### How the pressure changes the mean nearest-neighbour distance of Co2NiSi6 (Immm)

Which pressure gives Co2NiSi6 (Immm) a mean nearest-neighbour distance of 2.28 Å? We accept any result within 0.01 Å. To find out, we run PET-OMAD-S calculations in UPET. Only the following settings can be chosen for a run: 0, 5, 10, 15 and 20 GPa.

Our starting point is 0 GPa. There the calculation gives 2.30 Å. The current value is too high. Here the physics helps, since pressure usually brings the atoms closer together. The next setting is therefore 5 GPa. It gives 2.28 Å. This is within the tolerance. So the search stops here.